Search for the biaxial strain in the (11-20) plane that gives GaAlN2 (P3m1) a target phonon-limited electron mobility at 300 K normal to the strained plane

At which biaxial strain in the (11-20) plane does GaAlN2 (P3m1) have a phonon-limited electron mobility at 300 K normal to the strained plane of 1132.4 cm²/(V s)? A deviation of up to 3.0 cm²/(V s) is accepted. The search uses PBEsol calculations run in Quantum ESPRESSO. The mobility also draws on other calculations: HSE06 bands from VASP, and GGA electron–phonon couplings from Quantum ESPRESSO. Calculations can be performed at -1, 0, +1 and +2 % and at no other setting.

The first setting is 0 %. It yields 1150.3 cm²/(V s). The result lies above the target. The direction of change is not yet known. A second run follows at +1 %. It gives 1172.1 cm²/(V s). A linear estimate from the last two runs gives about -0.8 %. The closest setting available is -1 %. The run there gives 1133.2 cm²/(V s). The tolerance is met. The search concludes with three runs in total.